Looking for the right density among crystals of space group P6_3/mmc

Which of 10 crystals of space group P6_3/mmc has a density of 9.750 g/cm³, within 0.300 g/cm³? Calculations with PET-OMat-S in UPET, one candidate at a time, can find out. Known values of mean atomic mass for all candidates are collected below.

\begin{tabular}{lr}
\hline
candidate & mean atomic mass (u) \\
\hline
YAgO2 & 57.2 \\
Mn3Ir & 89.3 \\
Y & 88.9 \\
Hf2SN2 & 83.4 \\
WB2 & 68.5 \\
CrMoC2 & 43.0 \\
ZrRu2 & 97.8 \\
CrFeGe & 60.2 \\
GeO2 & 34.9 \\
Ir5B4 & 111.6 \\
\hline
\end{tabular}

For crystals of space group P6_3/mmc, earlier calculations suggest that the density is mostly higher when the mean atomic mass is higher. The choice of candidates follows that trend.

To begin, Y is calculated. Its density is 4.567 g/cm³. To bring the value up, a crystal with a higher mean atomic mass is chosen: Ir5B4, at 111.6 u. It gives 16.384 g/cm³. A straight line through the last two results puts the target at a mean atomic mass of about 98.9 u. Of the candidates left, ZrRu2 comes nearest (97.8 u), and it gives 9.807 g/cm³. This is the crystal the search was looking for, found after three runs.